For MgF2 (rutile), at which biaxial strain in the (001) plane does the strain normal to the plane come to 0.659 % within 0.100 %? This is settled by SevenNet-0 calculations in SevenNet. We can run at -2, -1, +1 and +2 % and at no other settings.

At +2 % the calculation returns −1.127 %.

+1 % was chosen next because a crystal that is stretched in a plane usually gets thinner across it and the last value was too low. It comes out at −0.586 %.

The last two runs, joined by a straight line, point to roughly −1.3 %. Running at −1 %, the nearest available, gives 0.636 %.

That is near enough to 0.659 %. Search finished after three runs.